# The pressure at which Ge3C2 (Imm2) reaches the wanted lattice parameter b

You wanted to know what pressure brings the lattice parameter b of Ge3C2 (Imm2) to 2.906 Å, give or take 0.006 Å. I ran LDA calculations in SIESTA to find out. The set-up only allows runs at 0, 4, 8 and 16 GPa, so I can't check any intermediate values.

A first calculation at 0 GPa came out at 2.973 Å. So far the value had come out too high. As pressure usually shortens the lattice parameters, the sensible next step was 8 GPa, and that run gave 2.910 Å. That falls within the tolerance, so no further runs were needed.